### Finding a crystal with a chosen ionisation energy among films with (10-10) faces

Among 15 films with (10-10) faces, we look for an ionisation energy of 4.626 eV, within 0.070 eV. The ionisation energy of each candidate is calculated in turn, with PBE in VASP. For each candidate, the band gap is known from previous calculations. We list these values first.

| candidate | crystal structure | film | band gap (eV) |
|---|---|---|---|
| Sn2PbS3(10-10) | P-3m1 | 10.8 Å | 0.5 |
| Al3Ga2InSb6(10-10) | P31m | 13.3 Å | 0.8 |
| AlSb(10-10) | wurtzite | 15.2 Å | 1.0 |
| In2AsP(10-10) | – | 8 Å, P at the surface | 1.0 |
| BaLiBi(10-10) | P-62m | 21.8 Å | 0.4 |
| Pb3Te2S(10-10) | P-3m1 | 7.8 Å | 0.6 |
| Al5InN6(10-10) | P31m | 4.8 Å | 1.7 |
| ScInS3(10-10) | P6_3/mmc | 7.2 Å | 1.1 |
| InN(10-10) | wurtzite | 6.2 Å | 0.6 |
| Mg6Te2SeS3(10-10) | P31m | 19.2 Å | 2.3 |
| Li4ICl3(10-10) | – | 14 Å, I at the surface | 3.5 |
| GaN(10-10) | wurtzite | 8.4 Å | 1.5 |
| Zn3TeS2(10-10) | – | 10 Å, Te at the surface | 0.8 |
| BN(10-10) | wurtzite | 8.9 Å | 3.7 |
| CsCdBr3(10-10) | P6_3/mmc | 6.8 Å | 3.2 |

Earlier results for films with (10-10) faces show that those with a larger band gap mostly have a higher ionisation energy. We use this to guide the choice.

Our first calculation is for ScInS3(10-10), with a result of 6.109 eV. Too high. We therefore choose BaLiBi(10-10), with a smaller band gap of 0.4 eV, and obtain 2.607 eV. We fell short, so next comes AlSb(10-10), whose band gap of 1.0 eV is larger. Its result is 4.808 eV. That is too high, so we turn to a crystal with a smaller band gap: Al3Ga2InSb6(10-10), with 0.8 eV. It gives 4.794 eV. To bring the result down, we pick a crystal with a smaller band gap, namely Pb3Te2S(10-10) at 0.6 eV. The calculation gives 4.631 eV. That is within the tolerance, so this crystal is the one we wanted.